This search goes through 15 crystals that contain platinum to find one whose minimum direct gap is 1.39 eV, within 0.04 eV. Candidates are run one at a time with HSE06@PBE in GPAW. The geometries used here come from an earlier relaxation with rev-vdW-DF2. To guide the choice, here is the mean atomic mass of every candidate, known before the search.

| candidate | structure | mean atomic mass (u) |
|---|---|---|
| PdPtSe2S2 | P-1 | 87.26 |
| PtSnSe3S | Pm | 97.13 |
| PtSn2Se2S4 | P-3m1 | 79.85 |
| PtAsF | P3m1 | 96.33 |
| ZrPtSe3S | Pm | 92.55 |
| PtSO | P3m1 | 81.05 |
| CdPtCl6 | R-3m | 65.02 |
| Hf2PtSe2S4 | P-3m1 | 93.14 |
| PtSnSe2S2 | P3m1 | 89.31 |
| PtGeO2 | P4mm | 74.93 |
| PdPtSe2S2 | Pc | 87.26 |
| ZrPtSnSe6 | R3 | 97.65 |
| ZrPtSe2S2 | P3m1 | 84.73 |
| HfPtSe2S2 | Pm | 99.27 |
| ZrPtS4 | P-3m1 | 69.09 |

The search is guided by a trend seen in earlier results for crystals that contain platinum. Those with a higher mean atomic mass mostly have a smaller minimum direct gap.

First up is PtSn2Se2S4, with a result of 1.83 eV. The target lies below this result, so the search continues with PtSnSe2S2, which has a higher mean atomic mass of 89.31 u. It yields 1.80 eV. That is too high, so the next candidate has a higher mean atomic mass: ZrPtSnSe6, with 97.65 u. It gives 1.69 eV. Too high, so we choose a higher mean atomic mass. The next candidate is HfPtSe2S2 (99.27 u), which gives 1.38 eV. Since this matches 1.39 eV within the tolerance, the search ends with this crystal.